### Searching crystals that contain tantalum for a target volume per atom

We seek, among 11 crystals that contain tantalum, a crystal whose volume per atom equals 11.8 Å³ to within 0.3 Å³, calculating the volume per atom of each candidate in turn with the unnamed plane-wave code using PBE.

For all candidates the mean atomic mass is available in advance, as the following table shows.

| candidate | structure | mean atomic mass (u) |
|---|---|---|
| Ta3Cu5 | P-6m2 | 108 |
| TaAlCu2 | P4mm | 84 |
| TaW2MoCN3 | P3m1 | 87 |
| Ta3WSi8 | Immm | 79 |
| TaO2 | I4_1/a | 71 |
| Ta2VSi3C6 | P3m1 | 47 |
| ZrHf4Ta3Si8 | Pmm2 | 98 |
| Ca2TaSbO6 | I4/m | 48 |
| TiTaC2 | P4/mmm | 63 |
| Ta2NbVO10 | Pm | 48 |
| Hf9Ta3In10 | C2/m | 150 |

For crystals that contain tantalum, earlier results show that the mean atomic mass and the volume per atom mostly rise together, with a higher mean atomic mass usually coinciding with a larger volume per atom, and the search made use of this. The first calculation, for Ca2TaSbO6, returns 14.0 Å³. Too high a result leads next to Ta2VSi3C6, whose mean atomic mass of 47 u is lower, and the calculation gives 11.9 Å³. With a result of 11.9 Å³, Ta2VSi3C6 satisfies the target of 11.8 Å³, and the search ends after two runs.